### In-plane stress of CeO2 (fluorite) as a function of biaxial strain in the (001) plane

Calculations with MS2 in VASP are used to find the biaxial strain in the (001) plane at which the in-plane stress of CeO2 (fluorite) comes to 6.131 GPa, allowing a deviation of 0.600 GPa. Calculations can be performed only at the following settings: -1.5, -0.75, +0.75 and +1.5 %.

The initial run is made at -1.5 %. It gives -6.356 GPa.

At this stage the result is too low. It is known that more stretching needs more tensile stress, and the search therefore moves to -0.75 %, where the value is -3.124 GPa.

Drawing a straight line through the two most recent results, one expects the target at roughly +1.40 %. At +1.5 %, the nearest setting to this, the value is 5.840 GPa.

This value lies within the tolerance, so no further runs are needed.

The following table gives all runs in the order in which they were made.

```
strain (%)	in-plane stress (GPa)
-1.5	-6.356
-0.75	-3.124
1.5	5.840
```